## Strain along [001] under uniaxial stress needed for a given density in Ce2Al2SiGe (Imm2)

At what strain along [001] under uniaxial stress does the density of Ce2Al2SiGe (Imm2) come to 5.559 g/cm³, within a tolerance of 0.004 g/cm³? Calculations with MACE-MPA-0 in MACE are used to find out. Calculations for this entry are available only at -2, -1, 0, +1 and +2 %.

The opening run is made at 0 % and comes out at 5.518 g/cm³.

Given that stretching a crystal usually lowers its density, a result that is too low calls for a move toward -2 %. The run there gives 5.561 g/cm³.

The value is close enough to the target of 5.559 g/cm³, which ends the search after two runs.